The question is this. At which pressure does the density of TiAl (P4/mmm) reach 3.880 g/cm³, within 0.009 g/cm³? We answer it with calculations using PBE in VASP 6.6.1. The choice is restricted. Runs are possible at 0, 1.5, 3 and 6 GPa, and not at values in between.

At 0 GPa, the starting point, the value comes out as 3.834 g/cm³.

Here the result is too low. Since pressure raises the density, we can tell where to look rather than guess. The next run uses 1.5 GPa, and it yields 3.884 g/cm³.

The result lies within the tolerance, so no further runs are needed.

For exactly 3.880 g/cm³, interpolation between the runs suggests a setting of about 1.38 GPa.